Among 13 films with (110) faces that contain aluminium, we search for one with a work function of 4.2 eV, within 0.1 eV, calculating each candidate in turn with PBEsol in Quantum ESPRESSO 7.5. The table below shows the mean nearest-neighbour distance of every candidate, taken from earlier calculations.

<table>
<tr><th>candidate</th><th>crystal structure</th><th>film</th><th>mean nearest-neighbour distance (Å)</th></tr>
<tr><td>TiAl(110)</td><td>P4/mmm</td><td>6.0 Å</td><td>2.7644</td></tr>
<tr><td>AlRe2B2(110)</td><td>Cmmm</td><td>5.9 Å</td><td>2.0464</td></tr>
<tr><td>Al2RhRu(110)</td><td>P4/mmm</td><td>8.4 Å</td><td>2.5448</td></tr>
<tr><td>AlFe(110)</td><td>CsCl type</td><td>10.1 Å</td><td>2.4468</td></tr>
<tr><td>AlRu(110)</td><td>CsCl type</td><td>12.6 Å</td><td>2.5654</td></tr>
<tr><td>HfAlPd(110)</td><td>half-Heusler</td><td>8.7 Å</td><td>2.5600</td></tr>
<tr><td>Al2NiCu(110)</td><td>P4/mmm</td><td>4.1 Å</td><td>2.4636</td></tr>
<tr><td>MnAlNi2(110)</td><td>Heusler</td><td>8.1 Å</td><td>2.4264</td></tr>
<tr><td>AlCu(110)</td><td>P4/mmm</td><td>7.9 Å</td><td>2.5495</td></tr>
<tr><td>La5Zn2Al3Ge5(110)</td><td>–</td><td>8 Å, Zn at the surface</td><td>2.6667</td></tr>
<tr><td>AlRu2W(110)</td><td>Heusler</td><td>10.7 Å</td><td>2.5558</td></tr>
<tr><td>Al(110)</td><td>fcc</td><td>8.5 Å</td><td>2.7927</td></tr>
<tr><td>AlIr(110)</td><td>CsCl type</td><td>6.3 Å</td><td>2.5522</td></tr>
</table>

Among films with (110) faces that contain aluminium, a larger mean nearest-neighbour distance mostly goes with a smaller work function, according to earlier results. The search uses this to pick its next candidate. First up is AlRu2W(110), yielding 4.8 eV. Since the value lies above the target, we choose TiAl(110) for its larger mean nearest-neighbour distance, 2.7644 Å. Its result is 4.1 eV. With that, the search finds its crystal and ends.